On the thickness of a film with (010) faces required for a given mean nearest-neighbour distance of CaF2 (Pmc2_1)

This section seeks the thickness of a film with (010) faces that brings the mean nearest-neighbour distance of CaF2 (Pmc2_1) to 2.2413 Å within 0.0020 Å, using a series of PBEsol calculations in SIESTA. The set of settings at which calculations were possible is limited to 4.2, 8.3, 12.5 and 16.7 Å.

At 4.2 Å, the initial run yields 2.1768 Å. A value that is too low at an extreme setting leaves only one direction open. Accordingly, 8.3 Å was examined next, and it gave 2.2181 Å. The last step moved the value in the right direction but not far enough, so the next calculation goes further, to 12.5 Å. It gives 2.2359 Å. Since the last step fell short, the next run proceeds further in the same direction, to 16.7 Å. It gives 2.2416 Å. The result is therefore within the tolerance, and the search concludes.